# Finding the pressure that gives TiB2 (P6/mmm) a chosen lattice parameter c

Our target is a lattice parameter c of 3.12 Å for TiB2 (P6/mmm), with a tolerance of 0.01 Å. The setting we vary is the pressure, and each run uses LDA in CP2K. Calculations are available only at the following settings: 0, 2.5, 5 and 7.5 GPa.

We start at 0 GPa and obtain 3.16 Å.

The current value is too high. Since pressure usually shortens the lattice parameters, the next setting has to lie on the side that corrects this, which is 5 GPa. It gives 3.14 Å.

The result moved toward the target without reaching it, so the next run goes further, to 7.5 GPa, and gives 3.12 Å.

That is close enough to 3.12 Å to fall within the tolerance, and the search stops after three runs.